Sought: the biaxial strain in the (001) plane that brings the minimum optical phonon frequency of NaZnAs (P4/nmm) to 47 cm⁻¹, within 1 cm⁻¹. Each run uses PBEsol in VASP. Only the settings 0, +0.75, +1.5 and +2.25 % are available for calculation, and no values in between can be run.

First, +2.25 %: the run gives 37 cm⁻¹.

The opening run, at the extreme setting, gave a value below the target. That leaves settings on a single side, and +0.75 % came next, with a result of 53 cm⁻¹.

A linear estimate puts the target at roughly +1.31 %, so the next run is at +1.5 %, the closest setting. It gives 47 cm⁻¹.

Since the result is within the tolerance, the search ends.